**Tuning the minimum direct gap of BeSO4 (I-4) by pressure**

The question is which pressure brings the minimum direct gap of BeSO4 (I-4) to 7.431 eV, with a tolerance of 0.030 eV. It is answered with AM05 calculations in VASP 6.6.1. Only the following settings can be computed: 0, 1.5, 3 and 4.5 GPa.

The first run, at 0 GPa, gives 7.242 eV. Starting from an extreme setting gave a value that is too low. That leaves settings on one side only, and the next run, with 1.5 GPa, gives 7.441 eV. With this result the target of 7.431 eV is met within the tolerance, after two runs in total.